### Selecting from films with (11-20) faces by their electron affinity

Using PBE in the unnamed plane-wave code, we calculate the electron affinity of 12 films with (11-20) faces one at a time until one comes to 3.661 eV, within 0.070 eV.

Earlier calculations provide the band gap of every candidate. We collect them in the following table.

| candidate | crystal structure | film | band gap (eV) |
|---|---|---|---|
| Mg4TeSe3(11-20) | R3m | 4.3 Å | 2.898 |
| AlGaAsN(11-20) | P3m1 | 5.4 Å | 0.483 |
| MgCdSe2(11-20) | R3m | 6.5 Å | 1.978 |
| NaHClF(11-20) | R3m | 4.1 Å | 5.302 |
| Ga2InAs2P(11-20) | P3m1 | 10.3 Å | 0.942 |
| Si2GeSn(11-20) | R3m | 4.1 Å, H-capped | 2.033 |
| MgZnSe2(11-20) | P3m1 | 8.3 Å | 2.355 |
| K4ZnP2(11-20) | R-3m | 8.5 Å | 0.273 |
| CuInS2(11-20) | P6_3/mmc | 3.9 Å | 1.818 |
| GaInAs2(11-20) | P3m1 | 8.4 Å | 1.119 |
| Ge2Sn(11-20) | P-3m1 | 8.6 Å, H-capped | 0.555 |
| CdHg2Te2Se(11-20) | P3m1 | 9.2 Å | 0.822 |

Among films with (11-20) faces, a larger band gap has mostly gone together with a smaller electron affinity in earlier results. This helps us decide which candidate to try.

Starting with NaHClF(11-20), we get 2.170 eV. Since this falls short, the next candidate should have a smaller band gap. We take MgZnSe2(11-20), with 2.355 eV, and get 3.681 eV. The value agrees with the target within the tolerance, and the search is complete after two runs.